Al3Ga3SbAs5 (P3m1): adjusting biaxial strain in the (0001) plane to reach a set density

The question was at which biaxial strain in the (0001) plane the density of Al3Ga3SbAs5 (P3m1) reaches 4.44 g/cm³, within 0.01 g/cm³. We answered it with r2SCAN calculations in the unnamed code. Runs were only possible at -2, -1, 0, +1 and +2 %.

The search began at -1 %. The result was 4.65 g/cm³. Because stretching a crystal usually lowers its density and the last result was too high, the next setting followed directly: +1 %. Its run gave 4.51 g/cm³. Drawing a straight line through the last two results put the target near +2.0 %. The closest setting we could use was +2 %. It gave 4.44 g/cm³. The value was within the tolerance, so we stopped after three runs.